At which pressure does the elastic constant C33 of CdSe (wurtzite) come to 86.2 GPa, within 0.8 GPa? We answer this with PBEsol calculations in VASP. Runs are available at 0, 1, 2 and 4 GPa and at no other setting.

Our first run uses 0 GPa and returns 82.4 GPa. Because the first run sits at an extreme setting and falls short of the target, every remaining candidate lies on one side of it. The next run uses 1 GPa and yields 86.3 GPa. That meets the target of 86.2 GPa within the tolerance, and the search stops after two runs. From an interpolation between the runs, we estimate that 0.97 GPa gives exactly 86.2 GPa.